We search 10 hafnium-doped crystals that contain oxygen for a substitution energy of 1.930 eV within 0.100 eV, running PBEsol in Quantum ESPRESSO 7.5 on one candidate after another.

Earlier calculations supply the distance to the site's neighbours for every candidate. The table collects these values.

```
candidate  crystal structure                      defect  mean distance to neighbours (Å)
TaAlO4                  Cmmm  Hf-doped, cell of 24 atoms                             2.06
PbTiO3                  P4mm  Hf-doped, cell of 30 atoms                             2.04
K2NbSbO6              P4/mmm  Hf-doped, cell of 40 atoms                             2.06
VMnCuO4                 Cmcm  Hf-doped, cell of 28 atoms                             1.96
ZrO2                  rutile  Hf-doped, cell of 24 atoms                             2.09
LaAlO3                  R-3c  Hf-doped, cell of 40 atoms                             2.61
LiTaO3                   R3c  Hf-doped, cell of 40 atoms                             2.13
La2Zr2O7               Fd-3m  Hf-doped, cell of 44 atoms                             2.08
Y2AlGaO6                  R3  Hf-doped, cell of 40 atoms                             2.17
TiO2                I4_1/amd  Hf-doped, cell of 30 atoms                             2.05
```

The choice draws on earlier results for hafnium-doped crystals that contain oxygen: where the distance to the site's neighbours is larger, the substitution energy is mostly higher as well.

Starting with Hf-doped LiTaO3, we obtain 1.232 eV.

The result falls short of the target. We move to a larger distance to the site's neighbours and take Hf-doped Y2AlGaO6 (2.17 Å), which yields 1.903 eV.

This crystal meets the target of 1.930 eV, so the search ends after two runs.